# Screening crystals of three elements for a target mean nearest-neighbour distance

We ask which of 10 crystals of three elements has a mean nearest-neighbour distance of 2.7241 Å, within 0.0300 Å, and calculate the mean nearest-neighbour distance one candidate at a time with PBE+rVV10L in VASP.

Each candidate comes with a known mean atomic mass, listed below.

| candidate | structure | mean atomic mass (u) |
|---|---|---|
| B2SbN | P-6m2 | 39.35 |
| Re2SeS3 | P3m1 | 91.26 |
| MgZnO2 | P-4m2 | 30.42 |
| LiGaO2 | P4/mmm | 27.17 |
| ZnHF | half-Heusler | 28.46 |
| Zn2AsBr | R3m | 71.40 |
| Ge4SnPb3 | P-43m | 128.85 |
| In3Sb2As | Imm2 | 110.48 |
| ZrRu3C | Pm-3m | 81.29 |
| Cs2PdC2 | P-3m1 | 79.25 |

The choice follows a trend in earlier results for crystals of three elements: a higher mean atomic mass usually comes with a larger mean nearest-neighbour distance.

The first candidate is Cs2PdC2, and its mean nearest-neighbour distance comes out as 2.2350 Å. Since the value lies below the target, we choose a higher mean atomic mass and calculate Ge4SnPb3 (128.85 u), which gives 2.7325 Å. With this result the search finds its crystal and stops after two runs.